I want to know at which pressure the density of LaAgO2 (P6_3/mmc) reaches 6.5 g/cm³, within 0.1 g/cm³. I answer this with PBE calculations in VASP. The available runs cover 0, 5, 10 and 20 GPa and nothing in between.

At 0 GPa the result is 5.9 g/cm³.

At this point the value was too low, and it is known that pressure raises the density. Following that, I tried 10 GPa, which gave 6.4 g/cm³. That is within the tolerance, so I ended the search here after two runs.